Among 11 crystals that contain titanium, a crystal with a transverse speed of sound of 3.794 km/s, within 0.100 km/s, was sought. Candidates were calculated one after another using PBEsol in VASP. The following values of volume per atom, one per candidate, came from earlier calculations.

| candidate | volume per atom (Å³) |
|---|---|
| TiNb2C3 (P-3m1) | 10.65 |
| Ti4Ni4SiGe3 (P-43m) | 14.42 |
| Ba2TiPbO6 (Amm2) | 14.52 |
| Ti3NbC4 (Pm-3m) | 10.21 |
| Ti3Rh2Mo (P4/mmm) | 14.71 |
| LaTiAlPbO6 (F-43m) | 11.38 |
| Hf2TiC2N (P3m1) | 11.24 |
| Zr3TiN4 (Pm-3m) | 11.29 |
| PbTiO3 (P4mm) | 12.58 |
| MgTiAlInN4 (P3m1) | 12.01 |
| TiSi2C3 (Cmc2_1) | 11.08 |

In earlier results for crystals that contain titanium, a lower transverse speed of sound was mostly found where the volume per atom was larger. This trend guided the search.

The first calculation, for Zr3TiN4, gave 4.885 km/s. The value was too high. The search moved to a larger volume per atom with PbTiO3 (12.58 Å³), which gave 2.418 km/s. A straight line through the last two results gave about 11.86 Å³ for the volume per atom at the target. The candidate left closest to this was MgTiAlInN4, at 12.01 Å³, and it gave 3.644 km/s. The result was below the target, so the next candidate had a smaller volume per atom. This was LaTiAlPbO6 (11.38 Å³), which gave 3.828 km/s. With a result within the tolerance around the target of 3.794 km/s, this crystal was taken as the match after four runs.